Which of the crystals that contain sodium has the desired mean nearest-neighbour distance?

Which of 11 crystals that contain sodium has a mean nearest-neighbour distance of 2.48 Å, within 0.04 Å? To find out, the mean nearest-neighbour distance is calculated for one candidate at a time with r2SCAN in GPAW.

We already have the mean atomic mass for all candidates, and it is listed below.

```
candidate	structure	mean atomic mass (u)
KNaAl2Ge2	P4mm	43.55
Na12Zn2SeS7	P3m1	32.27
NaPt3C	P6/mmm	124.05
NaTiCuN2	P-4m2	32.48
NaBeSb	P6_3/mmc	51.25
Na3AsS4	P-43m	34.02
CsNa2Sb	Heusler	75.16
NaAgBrCl	R3m	61.55
Na3LiI4	Pm-3m	72.94
NaAgCl2	P4/mmm	50.44
NaScF4	R-3m	23.99
```

Among crystals that contain sodium, a higher mean atomic mass has mostly gone together with a larger mean nearest-neighbour distance in earlier results, and the search uses this to decide which candidate to try.

For the first candidate, CsNa2Sb, the mean nearest-neighbour distance is found to be 3.49 Å. Being above the target, the result points toward a lower mean atomic mass, so we calculate NaScF4 (23.99 u) and find 2.12 Å. A linear estimate from the last two results places the target at a mean atomic mass of roughly 37.44 u. Among those left, Na3AsS4, with 34.02 u, is nearest, and its result is 2.41 Å. Being below the target, the result points toward a higher mean atomic mass, so we calculate KNaAl2Ge2 (43.55 u) and find 2.82 Å. The results gathered so far, read alongside the rule that steered the search, point to a mean atomic mass somewhere between 34.02 u and 43.55 u for the crystal we are looking for. None of the remaining candidates lies in that range, so the search stops here. Of all the crystals computed, Na3AsS4 came nearest, at 2.41 Å.